For MoTe3O12 (R-3), a density of 5.52 g/cm³ is wanted, within 0.01 g/cm³. The biaxial strain in the (0001) plane that gives it is found from PET-OMat-S calculations in UPET. The runs are limited to -0.5, 0, +0.5 and +1 %.

The starting point is 0 %. There, 5.49 g/cm³ is found.
-0.5 % is chosen next. The reason is that the current value is too low and stretching a crystal usually lowers its density. The run at -0.5 % gives 5.52 g/cm³.
This lies within the tolerance of the target. The search is finished after two runs.